Search over pressure for a chosen mean nearest-neighbour distance of MgAg (CsCl type)

PET-OMAD-S calculations in UPET are used to find the pressure at which MgAg (CsCl type) has a mean nearest-neighbour distance of 2.818 Å, to within 0.004 Å. Runs are limited to 0, 2, 4, 6 and 8 GPa.

First run at 0 GPa: 2.841 Å. The value so far is too high. Since pressure usually brings the atoms closer together, the next setting is 2 GPa, which gives 2.815 Å. That lies close enough to the target of 2.818 Å, and the search stops here after two runs.